A target minimum direct gap for Ba3Ti2SnO9 (P4/mmm): search over the pressure

The task is set for Ba3Ti2SnO9 (P4/mmm). At which pressure does its minimum direct gap come to 1.992 eV, within 0.007 eV? Calculations with optB88-vdW in SIESTA 5.4.2 are used to answer this. The crystal structures were relaxed beforehand with PBE. This is a different method. Calculations can be carried out at 0, 4, 8 and 12 GPa, and at no other settings.

The search is started at 0 GPa. The result is 1.974 eV. Too low a value was returned by the first run. That run had been made at an extreme setting. For this reason the remaining candidates all lie on one side, and 8 GPa is taken next. The result is 2.038 eV.

A straight line through the last two results points to about 2.3 GPa. The closest available setting, 4 GPa, gives 2.009 eV. The target of 1.992 eV is bracketed by 0 GPa and 4 GPa. These settings are neighbours, so nothing lies between them. Neither result is within the tolerance. 4 GPa gives the closest value, 2.009 eV. The estimate from a straight line between the two is about 2.1 GPa.